At which strain along [0001] under uniaxial stress does the volume per atom of WSe2 (P6_3/mmc) reach 20.384 Å³, within 0.030 Å³? Calculations with MACE-MPA-0+D3(BJ) in MACE answer this. Runs can be made at -3.6, -2.4, -1.2 and 0 % only.

A first calculation at -3.6 % yields 20.015 Å³. The result so far was too low. Since stretching a crystal usually gives it more volume, the next run used -2.4 %. It gave 20.205 Å³. A linear estimate from the last two runs puts the target near -1.3 %. The closest setting is -1.2 %, which gives 20.398 Å³. The value is within the tolerance of the target, so the search stopped.